At which pressure does the density of Sn6As3P (R-3m) come to 5.39 g/cm³, within 0.01 g/cm³? This is found out here by a series of calculations with r2SCAN, carried out in the unnamed code. Calculations can be run only at the following settings: 0, 0.5, 1 and 2 GPa.

The search is started at 2 GPa, where 5.56 g/cm³ is obtained. So far the result is too high. It is known that pressure raises the density. Accordingly, 0.5 GPa is tried next, and 5.40 g/cm³ is obtained. The target is therefore met within the tolerance, and the search ends here after two runs.